Which of 14 films that contain niobium has a surface energy of 1.9 J/m², within 0.1 J/m²? The surface energy is calculated for one candidate at a time with PBE in VASP 6.6.1. For each candidate, the mean nearest-neighbour distance from earlier calculations is as follows.

```
candidate         crystal structure    film  mean nearest-neighbour distance (Å)
NbNiSi(110)            half-Heusler   6.0 Å                                 2.40
Li2TaNbO6(010)                 Amm2  10.0 Å                                 1.90
MgTaNbO6(100)                P4_2nm   7.2 Å                                 1.92
TiNbO4(100)                    Cmmm   6.7 Å                                 1.91
NbMo2(100)                     Fmmm   8.0 Å                                 2.58
NbSiAs(100)                  P4/nmm   5.3 Å                                 2.59
TiNb2CN2(10-10)               P-3m1   5.4 Å                                 1.99
NbW2Mo3(010)                   Cmm2   4.5 Å                                 2.57
TaNb3N4(11-20)                P-6m2   6.0 Å                                 2.07
NbReSi(10-10)                 P-62m  17.8 Å                                 2.53
YNbO4(110)                     C2/c   4.8 Å                                 1.93
NbGaO4(100)                    Cmmm  13.1 Å                                 1.89
Li2NbSbO6(11-20)                R-3  10.4 Å                                 1.94
NbRu3(111)               Cu3Au type  11.2 Å                                 2.67
```

Earlier results for films that contain niobium show that those with a larger mean nearest-neighbour distance mostly have a higher surface energy, which guides the choice of candidates.

1. The first candidate, TiNbO4(100), gives a surface energy of 0.5 J/m².
2. Too low, so the search turns to a larger mean nearest-neighbour distance, choosing NbNiSi(110) (2.40 Å), which gives 1.9 J/m².

The search ends here, as this crystal fulfils the requirement.